Question: at which pressure does Si2GeN4 (R3m) reach a mean nearest-neighbour distance of 1.811 Å, to within 0.002 Å? The answer comes from r2SCAN calculations run in VASP 6.6.1. Keep in mind that results exist only at 0, 4, 8 and 16 GPa.

The search begins at 8 GPa, with a result of 1.826 Å. The value so far is too high. Since pressure usually brings the atoms closer together, the next setting to try is 16 GPa, which gives 1.811 Å. It is within the tolerance, so the search is done after two runs.